Search over pressure for a target density in Sn3Se2S (P-3m1)

For Sn3Se2S (P-3m1), we searched for the pressure at which the density equals 6.13 g/cm³ to within 0.02 g/cm³, using vdW-DF-C09 as implemented in SIESTA 5.4.2. The setting can take only the values 0, 1.5, 3 and 4.5 GPa, and no other values were available for the calculations.

The search begins at 0 GPa, with a result of 5.73 g/cm³. Our value is too low. We know that pressure raises the density, so the next setting to try is 3 GPa, and it yields 6.01 g/cm³.

Fitting a straight line to the last two points gives an estimate of about 4.3 GPa. The next run is at the nearest available setting, 4.5 GPa, and gives 6.14 g/cm³. The result falls within the tolerance, which completes the search after three runs.